Calculations with r2SCAN+D4 in the unnamed plane-wave code are used to determine the strain along [001] under uniaxial stress at which SrCu2O2 (I4_1/amd) has a transverse strain of 0.5 %, within 0.1 %. Runs can be carried out at -2, -1, +1 and +2 %, and at no other settings.

For the first run, at +2 %, the value obtained is -0.9 %. It is known that a crystal that is stretched in one direction usually shrinks across it. With the current value too low, the search therefore continues at +1 %, where the result is -0.5 %. Although the last step went the right way, it fell short, so the next run is made further on at -1 %. It yields 0.5 %. This meets the target: at -1 % the value is 0.5 %, close enough to 0.5 %, after three runs in total.